### Determination of the strain along [001] under uniaxial stress that yields a prescribed volume per atom in Si4GeC3 (Amm2)

At which strain along [001] under uniaxial stress does the volume per atom of Si4GeC3 (Amm2) come to 12.62 Å³, within 0.01 Å³? This is determined below with PBEsol in GPAW. The settings considered here are restricted to -2, -1, 0, +1 and +2 %.

The search is begun at -1 %, where 12.52 Å³ is found. It is known that stretching a crystal usually gives it more volume. With the current value too low, the calculation was therefore repeated at 0 %, which yielded 12.57 Å³.

A linear estimate from the last two runs places the target near +1.0 %. The closest setting available is +1 %, and it yields 12.61 Å³. The required setting is +1 %, for which 12.61 Å³ is found.